Candidates are calculated one after another until one has a lattice parameter a of 3.58 Å, within 0.02 Å. The pool holds 11 crystals of the CsCl type. The method is r2SCAN+rVV10 in VASP. The candidates and their known mean atomic masses are listed below.

| candidate | mean atomic mass (u) |
|---|---|
| AlRh | 64.95 |
| FePt | 125.46 |
| HfPb | 192.84 |
| MgPd | 65.36 |
| LaZn | 102.14 |
| MnAg | 81.40 |
| ZrPt | 143.15 |
| LiPb | 107.07 |
| AlIr | 109.60 |
| ScPt | 120.02 |
| AlCo | 42.96 |

For crystals of the CsCl type, the mean atomic mass and the lattice parameter a tend to rise together. A higher mean atomic mass usually means a larger lattice parameter a. The search uses this pattern.

1. The search starts with FePt. The result is 3.04 Å.
2. The result falls short. Next comes HfPb, with a higher mean atomic mass of 192.84 u. The calculation gives 3.58 Å.

The crystal matches the target within the tolerance. No further candidates are needed.